This record addresses the following question: at which share of Ca replaced by Zn does the mean nearest-neighbour distance of CaO (rock salt) reach 2.391 Å, within 0.010 Å? The answer is determined by calculations with AM05 in SIESTA 5.4.2. Results exist for the settings 0, 25, 50, 75 and 100 % only. Intermediate settings were not computed.

A first calculation at 100 % gives 2.130 Å. A value that is too low at the outermost setting leaves only one direction open. This was the outcome of the first run, and the search continued with 50 %, which gave 2.269 Å. From the last two points, a linear estimate puts the target at roughly 6 %. The nearest setting is 0 %, where the result is 2.395 Å. This is within the tolerance, and the search ends here.